# Finding the share of S replaced by Se that gives MgHgS2 (P-4m2) a chosen density

At which share of S replaced by Se does the density of MgHgS2 (P-4m2) reach 5.46 g/cm³, within 0.08 g/cm³? PBEsol+D3(BJ) calculations in SIESTA 5.4.2 answer this. The set of possible settings consists of 0, 25, 75 and 100 % and nothing in between.

The search begins at 100 %, which gives 5.82 g/cm³. The run at the extreme setting returns a value above the target. This leaves settings on one side only, and the next candidate there is 25 %. It yields 5.29 g/cm³. The target lies between the results at 25 % and 100 %, so we run at 75 %, between them. It gives 5.67 g/cm³. No available setting meets the tolerance. The neighbours 25 % and 75 % bracket the target 5.46 g/cm³, and 25 % comes closest with 5.29 g/cm³. Linear interpolation between them puts the target at about 47 %.